We look for the pressure that brings the maximum zone-centre phonon frequency without LO shift of SiC (P6_3mc) to 939 cm⁻¹ within 2 cm⁻¹, using PET-MAD-S 1.6 in UPET 0.3.1. Only 0, 2.5, 5, 7.5 and 10 GPa are available as settings for the runs.

The search begins at 2.5 GPa, which gives 917 cm⁻¹. The value is too low. A single run cannot show the direction, so a second run at 0 GPa follows and gives 907 cm⁻¹. The linear estimate from the last two runs points to about 8.0 GPa. We run at 7.5 GPa, the closest available setting, and obtain 938 cm⁻¹. This matches the target 939 cm⁻¹ within the tolerance, so no further run is needed. The search uses three runs.

All runs from the steps above appear below, in the order of calculation.

\begin{tabular}{lr}
\hline
pressure (GPa) & max. phonon at Γ, no LO shift (cm⁻¹) \\
\hline
2.5 & 917 \\
0 & 907 \\
7.5 & 938 \\
\hline
\end{tabular}